Among 11 crystals of four elements, one is to be found whose density equals 6.872 g/cm³ within a tolerance of 0.300 g/cm³. The candidates are calculated one after another, with PBE in Quantum ESPRESSO. Below, each candidate is listed together with its known mean atomic mass.

```
candidate           mean atomic mass (u)
Sr2ZnReO6 (Fm-3m)                  52.28
TaNbWC3 (P-62m)                    82.29
CdHgAsI (R3m)                     128.71
HfTiVN3 (P3m1)                     53.22
GaInNi2Cu2 (P-6m2)                 71.50
K2FeCuCl6 (P4/mmm)                 41.03
NaLiP2F12 (R-3m)                   19.99
Cs2Al2SO3 (R-3m)                   49.98
RbBa4Sb3O (I4/mcm)                112.90
Na2LiN3O6 (Imm2)                   15.91
Sr2MgB2O6 (C2/m)                   28.83
```

Among crystals of four elements, a higher mean atomic mass has mostly been found to go with a higher density. The choice of candidates is guided accordingly. The search is begun with K2FeCuCl6, for which 2.822 g/cm³ is obtained. The value lies below the target. A candidate with a higher mean atomic mass is therefore needed, and GaInNi2Cu2, with 71.50 u, is calculated, giving 8.748 g/cm³. A straight line through the last two results puts the target at a mean atomic mass of about 61.85 u. Of the remaining candidates, HfTiVN3 comes nearest (53.22 u), and it gives 8.785 g/cm³. The outcome for HfTiVN3 moves away from the target, so the mean atomic mass is seen to be an imperfect guide. The search is continued with the remaining candidates. A value above the target calls for a crystal with a lower mean atomic mass. The choice falls on Cs2Al2SO3 (49.98 u), which yields 3.954 g/cm³. Since the result falls short of the target, the next candidate should have a higher mean atomic mass. Sr2ZnReO6 is chosen (52.28 u), and 6.764 g/cm³ is obtained. Since the target of 6.872 g/cm³ is met within the tolerance, this crystal is taken as the answer.